Runs with PBEsol in VASP determine at which pressure the lattice parameter a of In3BrO4 (P4/mmm) equals 3.7069 Å, within 0.0070 Å. The search is limited to the settings 0, 4, 8 and 16 GPa.

Starting at 0 GPa, the calculation gives 3.8474 Å. Because pressure usually shortens the lattice parameters, a result that is too high points to 8 GPa as the next setting. That run gives 3.7660 Å. From a linear estimate on the last two points, the target lies at about 13.8 GPa. The run at the nearest setting, 16 GPa, gives 3.7115 Å. This lies within the tolerance of the target, so the search ends here.

All runs described above appear in the table below, in the order in which they ran.

<table>
<tr><th>pressure (GPa)</th><th>a (Å)</th></tr>
<tr><td>0</td><td>3.8474</td></tr>
<tr><td>8</td><td>3.7660</td></tr>
<tr><td>16</td><td>3.7115</td></tr>
</table>